# Li5BrCl4 (Immm): the pressure for a given change in volume per atom

The question is which pressure brings the change in volume per atom of Li5BrCl4 (Immm) to -17.426 % within 0.600 %. It is answered by runs with PET-OMAD-S in UPET. Results can be obtained at 2.5, 5, 7.5 and 10 GPa only.

The search starts at 2.5 GPa. The result is -6.432 %. The first run used an end setting. Its result is too high. So the remaining candidates all lie on one side. The run at 5 GPa comes next. It yields -10.924 %.

By a straight line through the last two results, the target lies at about 8.6 GPa. The nearest setting available is 7.5 GPa. There the result is -14.821 %. A linear estimate from the last two runs puts the target at about 9.2 GPa. The closest setting on offer is 10 GPa. It gives -17.682 %. This matches the target of -17.426 % within the tolerance. The search stops here.

The following table gives all runs in sequence.

```
pressure (GPa)	change in volume (%)
2.5	-6.432
5	-10.924
7.5	-14.821
10	-17.682
```